A volume per atom of 23.93 Å³, within 0.80 Å³, is to be found among 12 crystals of space group I4_1md. Calculations with r2SCAN in VASP are carried out for one candidate at a time. The following table gives the mean atomic mass of the candidates, which is available before any calculation is made.

```
candidate  mean atomic mass (u)
SiPbO4                    49.88
TaAs                     127.94
Ga2TeSe2                  85.00
BaPdTe                   123.78
WSiO4                     45.99
NbAs                      83.91
TaAlS4                    56.03
ZrSnO4                    45.66
Ga2TeS2                   66.23
TaAlO4                    45.32
TaAlSe4                   87.30
LaAlGe                    79.51
```

For crystals of space group I4_1md, a higher mean atomic mass has mostly been found to go with a larger volume per atom in earlier results, and the choice of the next candidate is guided accordingly. The calculation is first performed for NbAs, yielding a volume per atom of 17.57 Å³. A crystal with a higher mean atomic mass is needed because the last value is too low. The choice falls on BaPdTe (mean atomic mass 123.78 u), which gives 29.59 Å³. A crystal with a lower mean atomic mass is needed because the last value is too high. The choice falls on TaAlSe4 (mean atomic mass 87.30 u), which gives 23.27 Å³. The target of 23.93 Å³ is met within the tolerance, and the search among the crystals ends here.